**Progress on finding the pressure that gives Ni3PdSiGe (Pmma) the wanted density**

We have been determining, by calculation with PBE in VASP, which pressure gives Ni3PdSiGe (Pmma) a density of 8.557 g/cm³ to within 0.010 g/cm³. Our runs are restricted to 0, 1.5, 3, 4.5 and 6 GPa, which means any answer must come from among these points.

The search opened with a run at 0 GPa, which gave 8.409 g/cm³.

The value obtained so far was too low, and since pressure raises the density, the search moved to 3 GPa, which gave 8.553 g/cm³.

The result matches the target of 8.557 g/cm³ within the tolerance, and with two runs made the search was finished.